**Worked solution: matching the volume per atom of Ta3Nb3Ru2C4 (P-3m1) by choice of strain along [1-100] under uniaxial stress**

Question: for which strain along [1-100] under uniaxial stress is the volume per atom of Ta3Nb3Ru2C4 (P-3m1) equal to 13.05 Å³, within 0.01 Å³? I settle it with calculations at the PBE level in VASP 6.6.1. I can only carry out calculations at -2, -1, 0, +1 and +2 % and at no other setting.

Starting at 0 %, I get 13.12 Å³. With the value too high, I use the fact that stretching a crystal usually gives it more volume and pick −2 % next. This gives 12.99 Å³. The straight line through the last two runs crosses the target at about −1.1 %. I therefore calculate at −1 %, the nearest setting, which yields 13.05 Å³. That is close enough to the target of 13.05 Å³, and I stop.

The table below lists every run I made, in the order I made them.

| strain (%) | volume per atom (Å³) |
|---|---|
| 0 | 13.12 |
| −2 | 12.99 |
| −1 | 13.05 |